At what biaxial strain in the (100) plane does the strain normal to the plane of Ba3TiSn2O9 (P4/mmm) reach 1.01 %, within 0.10 %? Calculations with PET-MAD-S 1.6+D3(BJ) in UPET 0.3.1 answer this. Only a limited set of settings is available. It consists of -1.6, -0.8, +0.8 and +1.6 %.

At +1.6 %, the first run gives -0.91 %. We know that a crystal that is stretched in a plane usually gets thinner across it. The current value is too low. This points to +0.8 % as the next setting. The result is -0.46 %. The linear estimate from the last two runs is -1.81 %. Nearest to that is -1.6 %, which gives 1.01 %. That is close enough to 1.01 %. The search stops after three runs.

For reference, every run is listed below in sequence.

| strain (%) | normal strain (%) |
|---|---|
| 1.6 | -0.91 |
| 0.8 | -0.46 |
| -1.6 | 1.01 |